For Ba (bcc), the share of Ba replaced by Sr is sought at which the maximum zone-centre vibration frequency equals 102.95 cm⁻¹ to within 2.00 cm⁻¹. The runs were made in UPET with PET-OMAD-S. The choice of setting is confined to 0, 25, 50, 75 and 100 %, as runs cannot be performed anywhere else.

A first run was made at 25 %, giving 84.92 cm⁻¹. This value is too low, and from a single run the direction of the correction cannot be told, so a second run was made at 0 %. It gave 72.96 cm⁻¹. The next run was made on the other side, at 50 %, because the last step had gone the wrong way. It gave 90.05 cm⁻¹. The next run was made further along, at 75 %, because the last step had not gone far enough. It gave 98.17 cm⁻¹. According to a straight line through the last two points, the target lies at about 90 %. A run at the nearest setting, 100 %, yielded 104.24 cm⁻¹. As the target is reached within the tolerance, the search is stopped. Five runs were made in all.